Finding the thickness of a film with (11-20) faces at which Zn3HgS4 (P3m1) reaches a given mean nearest-neighbour distance

At what thickness of a film with (11-20) faces does the mean nearest-neighbour distance of Zn3HgS4 (P3m1) reach 2.3068 Å, to within 0.0020 Å? We answer this with calculations using PET-OMAD-S in UPET. Only the settings 3.9, 5.8, 7.7 and 9.6 Å are open to calculation, so the search proceeds over this list alone.

At 3.9 Å, the starting point, the result is 2.2661 Å. The value from the first run, made at an extreme setting, is too low. Because no setting lies further out on that side, the search must turn toward the others, and the next run, with 7.7 Å, gives 2.2947 Å. We are closer but not yet there, so we continue in the same direction to 9.6 Å, where we find 2.3060 Å. The result lies within the tolerance, and the search for 2.3068 Å is complete after three runs.